The target is a band gap of 1.244 eV with a tolerance of 0.060 eV, among 13 crystals of four elements. Calculations use PBE0 in PySCF, one candidate at a time. Structure relaxation had been done beforehand with PBE. The table lists the known mean atomic mass of every candidate.

| candidate | structure | mean atomic mass (u) |
|---|---|---|
| In3SbAsP | P3m1 | 95.4 |
| TaCu3Se2S2 | Cmm2 | 74.2 |
| ScGaCu2O4 | P-3m1 | 38.2 |
| GaInCu2O4 | P-3m1 | 47.0 |
| Cd2Hg2SeS3 | P3m1 | 100.1 |
| AlInSbP | Pmm2 | 73.6 |
| Al3GaSb2P2 | P-4m2 | 57.0 |
| Al3GaAs3P | Amm2 | 50.8 |
| AlGaSbAs | P3m1 | 73.3 |
| AlInSbAs | Pmm2 | 84.6 |
| Al4SbAs2P | Amm2 | 51.3 |
| AlInAsP | Pmm2 | 61.9 |
| BaAg2SnSe4 | I222 | 98.5 |

Earlier results for crystals of four elements show that those with a higher mean atomic mass mostly have a smaller band gap. This guides the choice. The first candidate is TaCu3Se2S2, with a band gap of 3.428 eV. The value is too high. Moving to a higher mean atomic mass, we take Cd2Hg2SeS3, whose mean atomic mass is 100.1 u, and obtain 1.287 eV. This crystal is the match, and the search concludes.